# Matching a chosen maximum zone-centre phonon frequency without LO shift within a set of crystals of space group P6_3/mmc

The question here is which of 11 crystals of space group P6_3/mmc has a maximum zone-centre phonon frequency without LO shift of 1152.61 cm⁻¹, within 30.00 cm⁻¹. We calculate the maximum zone-centre phonon frequency without LO shift one candidate at a time, with PBEsol in VASP. From earlier calculations, the volume per atom of every candidate is already known:

| candidate | volume per atom (Å³) |
|---|---|
| Ba3BPO3 | 21.6 |
| LiGaC | 12.1 |
| BaIn2P2 | 27.2 |
| Li2CuP | 13.1 |
| SrIn2P2 | 25.7 |
| ScInO2 | 14.2 |
| TiO2 | 24.2 |
| WN2 | 9.4 |
| TaC | 12.9 |
| CaIn2P2 | 24.2 |
| Li3As | 15.7 |

In earlier results for crystals of space group P6_3/mmc, the maximum zone-centre phonon frequency without LO shift was mostly lower where the volume per atom was larger. We use that to pick the next candidate. We start with Li2CuP, which gives 453.42 cm⁻¹. Since we fell short, the next choice is WN2, with a smaller volume per atom of 9.4 Å³. Its result is 1138.42 cm⁻¹. This is the crystal we were looking for, and the search ends here.